Screening of crystals of space group Pmm2 for a target minimum optical phonon frequency

A minimum optical phonon frequency of 82.55 cm⁻¹, within 2.00 cm⁻¹, is the target for a search among 11 crystals of space group Pmm2. Each candidate is calculated in turn with LDA in CP2K 2026.2.

The table below lists the bulk modulus of each candidate, taken from earlier calculations.

```
candidate      bulk modulus (GPa)
Si7Sn                       87.89
GaInSbP                     61.80
In3BAs2P2                   73.79
GaInSbN                     79.58
AlGaIn2Bi2As2               52.16
Al4SbAsP2                   75.18
GaTlAsP                     65.78
GaInBiAs                    51.76
Al3BAs2P2                   92.49
AlInAsP                     72.95
GaInSbAs                    56.83
```

Earlier results for crystals of space group Pmm2 show that those with a higher bulk modulus mostly have a higher minimum optical phonon frequency. For crystals of space group Pmm2, this is used to guide the choice.

A value of 46.95 cm⁻¹ is calculated for the first candidate, GaTlAsP. A higher bulk modulus is sought because the last value is too low. The candidate Si7Sn (87.89 GPa) is taken and gives 82.38 cm⁻¹. This is the crystal that was looked for. The search is concluded after two runs.